### Searching over the biaxial strain in the (0001) plane for a wanted volume per atom of ZrHf2S6 (P-3m1)

The volume per atom of ZrHf2S6 (P-3m1) depends on the biaxial strain in the (0001) plane. We look for the biaxial strain in the (0001) plane that gives 21.103 Å³, within 0.040 Å³. For this we run PBE+D3(BJ) calculations in VASP. The runs are limited to -2.25, -1.5, -0.75 and 0 %.

The first run is at 0 %. It gives 21.606 Å³. The result so far is too high. We know that stretching a crystal usually gives it more volume. So the next run uses -1.5 %. It gives 21.075 Å³. The tolerance is met. The search took two runs in total.